At which biaxial strain in the (100) plane does NbWSe4 (C2/m) have a volume per atom of 20.208 Å³? A deviation of up to 0.070 Å³ is accepted. The search uses PBE+D3(BJ) calculations run in VASP. The set of accessible settings is limited to -1, 0, +1 and +2 %.

The first setting is -1 %. It yields 20.085 Å³. The current value is too low. It is known that stretching a crystal usually gives it more volume. The next setting is chosen on that basis. The run uses 0 %. It gives 20.422 Å³. Between -1 % and 0 % there is no further setting. Their results enclose the target of 20.208 Å³. Each result is outside the tolerance. The nearest is -1 %. It gives 20.085 Å³. The target would be reached at about -0.6 % on a straight line.